### Picking out one of the films with (0001) faces that contain tin by its density of states near the Fermi level

Let's find which of 13 films with (0001) faces that contain tin reaches a density of states near the Fermi level of 0.762 states/eV per atom, within 0.020 states/eV per atom. The density of states near the Fermi level of each candidate comes from PBEsol in the unnamed code, one at a time.

We can start from what earlier calculations tell us, namely the mean nearest-neighbour distance of each candidate:

```
candidate        crystal structure                     film  mean nearest-neighbour distance (Å)
Mn3Fe3Sn2(0001)                  –   8 Å, Fe at the surface                                 2.49
Cu3Sn2Pb3(0001)                  –  11 Å, Cu at the surface                                 2.68
Cu3Sn(0001)               P6_3/mmc                    4.2 Å                                 2.57
Fe6GeSn(0001)                    –   8 Å, Ge at the surface                                 2.48
Ge3Sn2Pb3(0001)                  –  11 Å, Ge at the surface                                 2.96
Al2Sn(0001)                 P6_222                   13.0 Å                                 2.87
Mn3Sn(0001)               P6_3/mmc                    6.4 Å                                 2.53
Mg3Sn(0001)               P6_3/mmc                   10.3 Å                                 3.10
Cu2Sn2Sb(0001)                   –  13 Å, Sb at the surface                                 2.65
Cu2Sn3(0001)              P6_3/mmc                   12.6 Å                                 2.62
Hf5Sn6Sb4(0001)                  –  13 Å, Sb at the surface                                 2.94
InAuSn(0001)                  R-3m                   22.9 Å                                 2.84
Pt2Sn3(0001)              P6_3/mmc                   13.0 Å                                 2.72
```

The choice is guided by earlier results for films with (0001) faces that contain tin, in which a larger mean nearest-neighbour distance mostly came with a lower density of states near the Fermi level.

The first candidate is Cu2Sn2Sb(0001), which gives 0.432 states/eV per atom.

We're under the target, so the next candidate should have a smaller mean nearest-neighbour distance. Fe6GeSn(0001) has 2.48 Å, and it comes out at 0.766 states/eV per atom.

That meets the target: Fe6GeSn(0001) gives 0.766 states/eV per atom, after two runs in total.